Which of 15 films with (11-20) faces that contain arsenic has an electron affinity of 3.58 eV within 0.04 eV? Candidates are calculated one after the other with PBE in VASP.

Values of band gap for each candidate, from earlier calculations, are listed below.

```
candidate	crystal structure	film	band gap (eV)
Mg2AsI(11-20)	R3m	8.8 Å	1.3
AlIn4As3P2(11-20)	R3m	4.2 Å	1.8
In3SbAsN(11-20)	P3m1	8.3 Å	0.3
AlGa2InAs4(11-20)	R3m	10.3 Å	0.9
AlIn4As2P3(11-20)	R3m	6.3 Å	0.7
Al2AsP(11-20)	R3m	13.9 Å	0.9
AlGa3SbAs3(11-20)	P3m1	10.3 Å	0.9
Al4BiSbAs2(11-20)	R3m	4.3 Å	1.6
Al4SbAsP2(11-20)	R3m	10.1 Å	0.5
Ga3Sb2As(11-20)	P3m1	4.3 Å	1.1
In5SbAsP3(11-20)	R3m	6.5 Å	0.6
GaIn4Sb3As2(11-20)	R3m	6.8 Å	0.4
Ga2InAs3(11-20)	P3m1	8.4 Å	1.0
Al3In2As3P2(11-20)	R3m	8.2 Å	1.3
In2SbAs(11-20)	R3m	4.5 Å	1.2
```

In earlier results for films with (11-20) faces that contain arsenic, band gap and electron affinity mostly change in opposite directions. Candidates are chosen accordingly.

In3SbAsN(11-20) is calculated first and gives 4.43 eV.

The result exceeds the target. The next candidate has a larger band gap: Mg2AsI(11-20) (1.3 eV), which gives 3.75 eV.

A linear estimate from the last two results gives a band gap of roughly 1.6 eV. The closest remaining candidate is Al4BiSbAs2(11-20) (1.6 eV), with a result of 3.59 eV.

The crystal therefore matches the target, and no further candidates are needed.